# Matching a required volume per atom within a set of crystals that contain titanium

This record covers a search among 14 crystals that contain titanium for a volume per atom of 10.0 Å³ within 0.4 Å³. The volume per atom of each candidate was calculated individually, using PBE in VASP.

The candidates and their known mean atomic mass were as follows.

| candidate | structure | mean atomic mass (u) |
|---|---|---|
| TiTaSiGe | Pmm2 | 82.4 |
| Sr3Ti2SnO9 | P-3m1 | 41.4 |
| CaTiSeO2 | Amm2 | 39.8 |
| Y2Ti2O7 | Fd-3m | 35.0 |
| ZrTi2NiSi4 | Pm | 44.7 |
| Ti5Sn3 | P6_3/mcm | 74.4 |
| TiNiSiGe | Pmn2_1 | 51.8 |
| TiSiO4 | Pnc2 | 23.3 |
| Zr4Ti2NbN7 | R-3m | 46.5 |
| Ti4AlInO2 | P-6m2 | 45.7 |
| Sr2TiRuS6 | I4/m | 51.7 |
| Ba3HfTi2O9 | P-3m1 | 55.3 |
| HfTiMo2S8 | C2/m | 56.2 |
| Ti3CN2 | Immm | 30.6 |

The candidates were ordered using a trend found in earlier results for crystals that contain titanium: those with a higher mean atomic mass mostly had a larger volume per atom.

The first candidate was Ba3HfTi2O9, with a volume per atom of 13.6 Å³. To bring the value down, a lower mean atomic mass was needed. CaTiSeO2, at 39.8 u, was calculated and returned 16.6 Å³. For CaTiSeO2, the value went the wrong way despite the mean atomic mass. Other factors evidently played a part, and the search went on. Since the value exceeded the target, TiSiO4 was chosen for its lower mean atomic mass of 23.3 u. The result was 9.1 Å³. A straight-line estimate through the two latest results pointed to a mean atomic mass near 25.3 u. Among the candidates left, Ti3CN2 (30.6 u) was closest. Its result was 9.8 Å³. The requirement was met, and no further crystals were examined.